The aim here is to find, among 13 crystals that contain nitrogen, one with a mean nearest-neighbour distance of 2.171 Å to within 0.020 Å. Each candidate is calculated in turn using PBEsol in Quantum ESPRESSO.

Each candidate's mean atomic mass is known in advance, as the following table shows.

<table>
<tr><th>candidate</th><th>structure</th><th>mean atomic mass (u)</th></tr>
<tr><td>NaSeCN</td><td>R3m</td><td>32</td></tr>
<tr><td>GaAlN2</td><td>P4/mmm</td><td>31</td></tr>
<tr><td>YScAl2N4</td><td>P4mm</td><td>30</td></tr>
<tr><td>Zr2HfCN2</td><td>P3m1</td><td>67</td></tr>
<tr><td>Zn4SiGe2SnN8</td><td>P1</td><td>42</td></tr>
<tr><td>ZrHfVN3</td><td>Imm2</td><td>60</td></tr>
<tr><td>Sc2GaN3</td><td>Immm</td><td>34</td></tr>
<tr><td>Zr3CN2</td><td>P-3m1</td><td>52</td></tr>
<tr><td>NiN2O6</td><td>Pa-3</td><td>20</td></tr>
<tr><td>Cd2SiGeN4</td><td>P3m1</td><td>48</td></tr>
<tr><td>YScAlInN4</td><td>Cm</td><td>41</td></tr>
<tr><td>HfMoN2</td><td>Pmm2</td><td>76</td></tr>
<tr><td>Y3GaN4</td><td>Cmmm</td><td>49</td></tr>
</table>

For crystals that contain nitrogen, a higher mean atomic mass has mostly gone along with a larger mean nearest-neighbour distance in earlier results. That trend guides which candidate to try.

1. The search opens with Y3GaN4, and its mean nearest-neighbour distance is 2.296 Å.
2. Since the result is above the target, the next candidate should have a lower mean atomic mass. We pick YScAlInN4 (41 u), which gives 2.185 Å.

That makes it the crystal the search was after, and it ends after two runs.